Density of MgAl2SnO6 (P-3m1) as a function of biaxial strain in the (0001) plane

Question: at which biaxial strain in the (0001) plane does the density of MgAl2SnO6 (P-3m1) reach 4.344 g/cm³, within 0.005 g/cm³? We answer this with PBE+D3(BJ) calculations in VASP 6.6.1. Only the settings -3, -2, -1 and 0 % are available for runs.

At 0 %, the first calculation gives 4.318 g/cm³.

So far the result is too low. From physics, stretching a crystal usually lowers its density. The next setting is chosen on the side this points to. -2 % gives 4.381 g/cm³.

A straight line through the last two points hits the target near -0.8 %. Running at -1 %, the closest setting, gives 4.345 g/cm³.

The result falls within the tolerance. The search is done, with three runs in total.